Which of 8 films with (11-20) faces has a surface energy of 0.4 J/m², within 0.1 J/m²? We calculate the surface energy for one candidate at a time with PBEsol in Quantum ESPRESSO.

The following table lists the mean nearest-neighbour distance for each candidate, taken from earlier calculations.

```
candidate          crystal structure    film  mean nearest-neighbour distance (Å)
CdNiHg2Pb2(11-20)               R-3m   4.6 Å                                2.640
Nb2PC(11-20)                P6_3/mmc   6.5 Å                                2.219
TaMoCN(11-20)                   P3m1   4.4 Å                                2.087
NiPtTe2(11-20)                   R3m   3.9 Å                                2.486
Zn3CdHgS5(11-20)                 R3m   5.9 Å                                2.312
In2NiCu2Au(11-20)               P3m1   4.4 Å                                2.550
Na6BiSb(11-20)                 P-6m2  13.4 Å                                3.081
Al5NiCuPt2(11-20)               P3m1   6.1 Å                                2.425
```

The choice follows a trend in earlier results for films with (11-20) faces: where the mean nearest-neighbour distance is larger, the surface energy is mostly lower.

First, we calculate NiPtTe2(11-20) and obtain 0.7 J/m². Too high, so we turn to In2NiCu2Au(11-20), whose mean nearest-neighbour distance of 2.550 Å is larger. It gives 1.0 J/m². For In2NiCu2Au(11-20), the rule of thumb fails: the result moves away from the target. The mean nearest-neighbour distance is therefore only a rough guide, and we keep searching. Since the value is too high, the next choice is CdNiHg2Pb2(11-20), with a larger mean nearest-neighbour distance of 2.640 Å. The calculation returns 0.6 J/m². To bring the result down toward the target, we choose a larger mean nearest-neighbour distance: Na6BiSb(11-20) with 3.081 Å, giving 0.4 J/m². With this result, the crystal matches the target, and the search finishes.